# A search of crystals that contain gallium for a given mean nearest-neighbour distance

Which of the 16 crystals that contain gallium has a mean nearest-neighbour distance of 1.726 Å? A result within 0.030 Å is accepted, and the mean nearest-neighbour distance is obtained for each candidate separately from SevenNet-l3i5 calculations in SevenNet.

The search is guided by the mean atomic mass, which is known for each candidate and given in the table below.

| candidate | structure | mean atomic mass (u) |
|---|---|---|
| Al4GaSb3P2 | R3m | 60.49 |
| BaGa2Si2O8 | P-3 | 35.46 |
| Ga2TeSeS | Cc | 75.62 |
| YAlGa2N4 | P-42m | 38.92 |
| GaPd3BiS2 | R-3m | 94.58 |
| Sc6GaTe2 | P-62m | 66.07 |
| GdGa3O6 | R3 | 46.24 |
| Ga2FeAu | P4/mmm | 98.07 |
| Ga4As3N | P-43m | 64.71 |
| LiGa2Pt | Heusler | 85.37 |
| AlGa4InN6 | P3m1 | 42.06 |
| AlGaI6O18 | P3 | 44.08 |
| GaIn5SbAs4P | Cm | 91.35 |
| GaAuPdSn | P3m1 | 122.96 |
| Al2GaInN4 | Pm | 36.82 |
| AlGaIn4As4P2 | P1 | 76.47 |

Earlier results for crystals that contain gallium show that those with a higher mean atomic mass mostly have a larger mean nearest-neighbour distance. This is used to guide the choice of the next candidate.

For LiGa2Pt, taken first, the mean nearest-neighbour distance comes out as 2.676 Å. A value above the target calls for a crystal with a lower mean atomic mass. The choice falls on BaGa2Si2O8 (35.46 u), which yields 1.747 Å. This crystal meets the target within the tolerance, and no further candidates are examined after two runs.